# Which of the crystals of four elements has the wanted density

Among 12 crystals of four elements, I searched for a density of 3.411 g/cm³ within 0.200 g/cm³, running PET-OMat-S in UPET for one candidate at a time. Candidates with their known mean atomic mass:

| candidate | mean atomic mass (u) |
|---|---|
| Ta2PtWGe4 (Pm) | 128.92 |
| ScPb2SbO6 (P4/mmm) | 67.71 |
| BaSrHf2O6 (P4/mmm) | 67.79 |
| MgZn3SeS3 (R3m) | 49.45 |
| SiGeSn3C3 (P3m1) | 61.61 |
| Mg2Cd2HgS5 (P3m1) | 63.43 |
| Ca6SiBiN2 (Fm-3m) | 50.55 |
| Al8CoNi5Cu2 (Cmmm) | 43.46 |
| NaCrMoS4 (P2/m) | 42.74 |
| Sr2TiSnO6 (P4/mmm) | 43.78 |
| InTlAsBr (Fmmm) | 118.51 |
| K4PtMoF12 (R-3m) | 37.52 |

For crystals of four elements, previous results show a trend: higher mean atomic mass, mostly higher density. The choice of candidates follows it.

I started with Sr2TiSnO6. Result: 5.550 g/cm³.

Too high, so next a crystal with a lower mean atomic mass: K4PtMoF12 (37.52 u), which gives 3.566 g/cm³.

That is close enough to 3.411 g/cm³ to be within the tolerance, so this crystal is the one sought.